### Determining the biaxial strain in the (100) plane needed for a given volume per atom of Y2TaNbO8 (C2)

We wish to determine the biaxial strain in the (100) plane that brings the volume per atom of Y2TaNbO8 (C2) to 11.96 Å³, to within 0.02 Å³. The calculations are made in VASP 6.6.1 with PBEsol. It should be kept in mind that runs are possible at -2.25, -1.5, -0.75 and 0 % and at no other settings.

The first run, at −2.25 %, gives 11.72 Å³.

Our result is too low, and we use what is known to decide the next step. As stretching a crystal usually gives it more volume, the appropriate setting is −0.75 %. With it we obtain 11.96 Å³.

This is within the tolerance of the target, so the search ends here after two runs.